**Finding the biaxial strain in the (001) plane that sets the strain normal to the plane of GaSb (zinc blende)**

We look for the biaxial strain in the (001) plane at which GaSb (zinc blende) has a strain normal to the plane of 0.974 %. A deviation of up to 0.200 % is accepted. Each run is a PBEsol calculation with CP2K 2026.2. Runs are only possible at -2.4, -1.2, +1.2 and +2.4 %.

The search begins at +1.2 %, with a result of −1.136 %. The search stands at a value that is too low. It is known that a crystal that is stretched in a plane usually gets thinner across it. Following that, the next setting is −1.2 %. It gives 1.091 %. That is within the tolerance of the target. The search ends here. For exactly 0.974 %, interpolation gives a setting of about −1.07 %.